### Band gap search among crystals of space group R3m that contain oxygen

Goal: a band gap of 4.036 eV, within 0.200 eV, among 10 crystals of space group R3m that contain oxygen. Method r2SCAN+rVV10, program VASP, one crystal per run. Relaxation was done separately, with PBEsol. Mean atomic mass is available for every candidate:

```json
[
  {"candidate": "MgGa3InCdO8", "mean atomic mass (u)": 42.0},
  {"candidate": "MgGaInO4", "mean atomic mass (u)": 39.0},
  {"candidate": "MgAlGa3CdO8", "mean atomic mass (u)": 35.8},
  {"candidate": "Ca3AsPO8", "mean atomic mass (u)": 27.2},
  {"candidate": "Ca3SbPO8", "mean atomic mass (u)": 30.8},
  {"candidate": "Ga3PO7", "mean atomic mass (u)": 32.0},
  {"candidate": "Ca3BiPO8", "mean atomic mass (u)": 37.6},
  {"candidate": "BiFeO3", "mean atomic mass (u)": 62.6},
  {"candidate": "ZnCdO2", "mean atomic mass (u)": 52.4},
  {"candidate": "Zn3GaInO6", "mean atomic mass (u)": 43.3}
]
```

For crystals of space group R3m that contain oxygen, earlier results give a trend: where the mean atomic mass is higher, the band gap is mostly smaller. The choice of candidates follows this.

MgAlGa3CdO8 first. Result 3.135 eV.

To bring the result up, Ca3SbPO8 is calculated next, with a lower mean atomic mass of 30.8 u. It gives 3.929 eV.

That meets the target of 4.036 eV, so this crystal is the one looked for. Stopped after two runs.